Sought here is the thickness of a film with (0001) faces at which LiNbO3 (R-3) attains a band gap of 3.986 eV, within 0.001 eV, as calculated with PBEsol in Quantum ESPRESSO 7.5. For this search, the permitted settings are 4.7, 9.4, 14.2 and 18.9 Å and no others.

The search begins at 14.2 Å, which gives 3.989 eV.

With the value above the target and only one run so far, a second run at 4.7 Å is needed. It yields 4.092 eV.

At 18.9 Å, on the opposite side, the result is 3.986 eV.

This lies within the tolerance, and the search ends here.